The minimum direct gap of GaSb (zinc blende) was to be brought to 1.49 eV, within 0.03 eV, by choice of the pressure. The runs used B3PW91 in PySCF. The structures used here came from an earlier relaxation with PBEsol. No runs were possible between or beyond the listed settings, which were 0, 1, 2, 3 and 4 GPa.

The first run, at 2 GPa, gave 1.34 eV. Too low so far. One run alone could not show the direction, and a second was made at 0 GPa, with 1.04 eV.

A straight line through the last two runs reached the target at about 3.0 GPa. The nearest setting available, 3 GPa, gave 1.48 eV. This was within the tolerance, and the search ended after three runs.